Tuning the volume per atom of SiGe3 (P3m1) by strain along [0001] under uniaxial stress

At which strain along [0001] under uniaxial stress does the volume per atom of SiGe3 (P3m1) come to 22.006 Å³? The tolerance is 0.010 Å³. Runs are done with PBEsol in GPAW. Calculations can be done for -1.5, -1, -0.5 and 0 % and for no other settings.

Run 1, at 0 %: 22.157 Å³. The result is too high. From physics, stretching a crystal usually gives it more volume. That points to −0.5 % as the next setting. −0.5 % gives 22.079 Å³.

By a straight line through the last two results, the target lies near −0.97 %. −1 % is the closest setting available. It yields 22.000 Å³. The target was 22.006 Å³. This result is within the tolerance. No further runs are needed.